**Dependence of the transverse strain of SrTiO3 (cubic perovskite) on the strain along [111] under uniaxial stress**

For SrTiO3 (cubic perovskite), the strain along [111] under uniaxial stress is varied until the calculated transverse strain equals -0.530 % within 0.060 %. All runs use PBEsol in ABINIT 10.8.3. Calculations are available only at the settings -2.4, -1.2, +1.2 and +2.4 %.

The initial run is made at -1.2 % and gives 0.297 %.

The value so far is too high. Since a crystal that is stretched in one direction usually shrinks across it, the next run used +2.4 %, which gave -0.567 %. That result is within the tolerance, and the search is complete after two runs.